Target: transverse speed of sound of 4.2 km/s (tolerance 0.1 km/s). Candidates: 14 crystals of space group P3m1. Method: PET-MAD-S 1.6, UPET 0.3.1, one candidate per run.

The table lists the mean nearest-neighbour distance of every candidate, taken from earlier calculations.

```json
[
  {"candidate": "Al8Sb3As2P3", "mean nearest-neighbour distance (Å)": 2.4674},
  {"candidate": "Al6AsP5", "mean nearest-neighbour distance (Å)": 2.3765},
  {"candidate": "Zn4TeSe2S", "mean nearest-neighbour distance (Å)": 2.4358},
  {"candidate": "Na2InBr2Cl", "mean nearest-neighbour distance (Å)": 2.9710},
  {"candidate": "Ga3In3AsP5", "mean nearest-neighbour distance (Å)": 2.4364},
  {"candidate": "MgCd3Se2S2", "mean nearest-neighbour distance (Å)": 2.5482},
  {"candidate": "Cd3HgTe2Se2", "mean nearest-neighbour distance (Å)": 2.7146},
  {"candidate": "Al3Ga3Sb5P", "mean nearest-neighbour distance (Å)": 2.5848},
  {"candidate": "NbVN2", "mean nearest-neighbour distance (Å)": 1.9152},
  {"candidate": "SiSn", "mean nearest-neighbour distance (Å)": 2.5669},
  {"candidate": "AlGaIn4Sb2As4", "mean nearest-neighbour distance (Å)": 2.5812},
  {"candidate": "Sc3Al3Ga2N8", "mean nearest-neighbour distance (Å)": 1.9480},
  {"candidate": "Ge8Sn4Te8Se3S", "mean nearest-neighbour distance (Å)": 2.8020},
  {"candidate": "Ga2InSb3", "mean nearest-neighbour distance (Å)": 2.6829}
]
```

The choice of the next candidate follows a trend seen in earlier results for crystals of space group P3m1: a larger mean nearest-neighbour distance mostly comes with a lower transverse speed of sound.

Al3Ga3Sb5P is calculated first. Result: 2.6 km/s.

Too low. Next candidate with a smaller mean nearest-neighbour distance: Sc3Al3Ga2N8 (1.9480 Å), result 4.3 km/s.

This crystal is the one that was looked for.